### Setting the lattice parameter c of ThAsTe (P4/nmm) by adjusting the share of As replaced by P

The lattice parameter c of ThAsTe (P4/nmm) should come to 8.793 Å, within 0.006 Å. Runs with SevenNet-l3i5 in SevenNet search for the share of As replaced by P that gives it. Settings are limited to 0, 25, 50, 75 and 100 %.

First run at 75 %: 8.816 Å.

The result is too high. To find the direction, a second run is made at 50 %, which gives 8.849 Å.

The linear estimate from the last two runs is about 92 %, so the next run is at 100 %, the nearest setting: 8.795 Å.

The target, 8.793 Å, is reached within tolerance, so the search ends here after three runs.